# Finding the biaxial strain in the (0001) plane at which Li2ZrTeO6 (R3) reaches a wanted minimum direct gap

For Li2ZrTeO6 (R3), we ask which biaxial strain in the (0001) plane gives a minimum direct gap of 5.75 eV, with a tolerance of 0.01 eV, and answer it with PBE0 runs in the unnamed code. Before the calculations, the structures were relaxed using PBE. Runs can be performed at -1.6, -0.8, 0, +0.8 and +1.6 %, but not at any intermediate setting.

At 0 %, the first result is 5.67 eV. The result falls short of the target, and with one point the direction is unclear. At -1.6 % we obtain 5.75 eV. This is within the tolerance, so the search ends here after two runs.